**Selection by electron affinity from films that contain potassium**

The search covers 11 films that contain potassium. Electron affinity is calculated successively with PBEsol in GPAW 26.7.0 until a value within 0.060 eV of 1.639 eV is found.

Values of the band gap, known from earlier calculations, are:

| candidate | crystal structure | film | band gap (eV) |
|---|---|---|---|
| K3AuGe4(100) | Pmmn | 13.1 Å | 0.56 |
| KMgAs(11-20) | P6_3mc | 4.5 Å | 1.03 |
| K4NaCl5(001) | I4/m | 6.1 Å | 4.98 |
| KMnCuS2(100) | I-4m2 | 7.8 Å | 0.24 |
| Rb2K3Bi5S10(11-20) | – | 10 Å, Rb at the surface | 1.19 |
| K4ZnAs2(11-20) | R-3m | 5.7 Å | 0.57 |
| K2BrCl(11-20) | R-3m | 6.8 Å | 3.90 |
| KTiPBr(11-20) | R3m | 3.8 Å | 0.26 |
| K2GeF6(10-10) | P-3m1 | 14.6 Å | 5.97 |
| KNaI2(11-20) | R-3m | 4.7 Å | 3.70 |
| K2PtC2(11-20) | P-3m1 | 7.6 Å | 0.36 |

Trend used for selection, valid for films that contain potassium: a larger band gap usually goes with a smaller electron affinity, according to earlier results.

1. Candidate 1: KMgAs(11-20), result 1.966 eV.
2. Since the value is above the target, Rb2K3Bi5S10(11-20) is chosen for its larger band gap (1.19 eV). Result: 2.972 eV.
3. The result for Rb2K3Bi5S10(11-20) moved away from the target, contrary to the rule of thumb. Band gap is therefore not the only factor. Since the value is above the target, K4NaCl5(001) is chosen for its larger band gap (4.98 eV). Result: 1.296 eV.
4. A straight line through the last two results puts the target at a band gap of about 4.20 eV. Of the candidates left, K2BrCl(11-20) comes nearest, at 3.90 eV, and it gives 1.619 eV.

The result matches 1.639 eV, so this crystal is the one sought. The search ends after four runs.